Goal: a mean nearest-neighbour distance of 2.4303 Å, within 0.0200 Å, among 10 crystals that contain phosphorus. Candidates are run singly with PBEsol in GPAW.

The candidates, with their known mean atomic mass:

| candidate | mean atomic mass (u) |
|---|---|
| Y4P2O3 (P-6m2) | 51.73 |
| AlGa3SbAsP2 (R3m) | 61.85 |
| MnP4 (P-1) | 35.77 |
| B5P4N (Cm) | 19.20 |
| K2Be2AsP (P-6m2) | 33.69 |
| SrPI (I4mm) | 81.83 |
| GeP3 (R-3m) | 41.39 |
| GaAlP2 (P3m1) | 39.66 |
| Ga2SbAsP2 (Imm2) | 66.35 |
| Ta6AsP5 (P-62m) | 109.62 |

Earlier results for crystals that contain phosphorus mostly pair a higher mean atomic mass with a larger mean nearest-neighbour distance. The next candidate is chosen on that basis. First run: GeP3, giving 2.2959 Å. The value is too low. Y4P2O3, whose mean atomic mass is higher at 51.73 u, gives 2.3978 Å. The last two results, joined by a straight line, point to a mean atomic mass of about 55.03 u. Next is AlGa3SbAsP2 (61.85 u): 2.4234 Å. That meets the target within the tolerance. This crystal is the one sought, and the search ends here.